This memo tracks a search on Ga2SeS (single layer). The biaxial strain in its plane is varied until the electron affinity is 4.28 eV within 0.02 eV. All runs use PBE+SOC in GPAW. Structures were not relaxed in these runs. They had been relaxed earlier with PBE. Runs are possible at 0, +1, +2 and +3 % only.

At 0 %, the first calculation gives 3.95 eV.

Run one was made at an extreme setting and came out too low. That leaves settings on one side only. +1 % is next, with a result of 4.11 eV.

A straight line through the last two runs reaches the target at about +2.1 %. The nearest available setting is +2 %. It gives 4.28 eV.

This is within the tolerance. The search ends after three runs.